My target is a band gap of 3.506 eV for ZnSiN2 (Pna2_1), with a tolerance of 0.010 eV. I vary the biaxial strain in the (001) plane and calculate each setting with TPSS in Quantum ESPRESSO 7.5. I did not relax the structures in this step. They come from an earlier relaxation with r2SCAN. I have set up calculations at -0.5, 0, +0.5 and +1 % only. Settings between these values are not possible.

I started at +0.5 %, which gives 3.358 eV. The result lies below the target. To find out which way to go, I added a run at -0.5 %, with a result of 3.511 eV. With that, the target of 3.506 eV is met within the tolerance, after two runs in total. The runs, interpolated, give about -0.467 % as the setting for exactly 3.506 eV.